Search over pressure for a chosen lattice parameter c of PdTe2 (CdI2 type)

At which pressure does the lattice parameter c of PdTe2 (CdI2 type) come to 4.9208 Å, within 0.0200 Å? Calculations with PET-MAD-S 1.6 in UPET answer this. At present, the runs are limited to 0, 2, 4, 6 and 8 GPa.

At 0 GPa, the starting run gives 5.2530 Å. So far the result is too high, and pressure usually shortens the lattice parameters. This points to 2 GPa as the next setting. It gives 5.1116 Å. By a linear estimate from the last two runs, the target lies at about 4.7 GPa. Running at 4 GPa, the nearest available setting, gives 5.0168 Å. A straight line through the last two runs reaches the target at about 6.0 GPa. The nearest available setting is 6 GPa, which gives 4.9548 Å. A linear estimate from the previous two runs gives about 7.1 GPa. Next comes 8 GPa, the nearest available setting, with 4.9123 Å. That result is close enough to 4.9208 Å, and the search stops after five runs.

For reference, the runs described above appear in the following table in the sequence in which they were performed.

```
pressure (GPa)   c (Å)
0               5.2530
2               5.1116
4               5.0168
6               4.9548
8               4.9123
```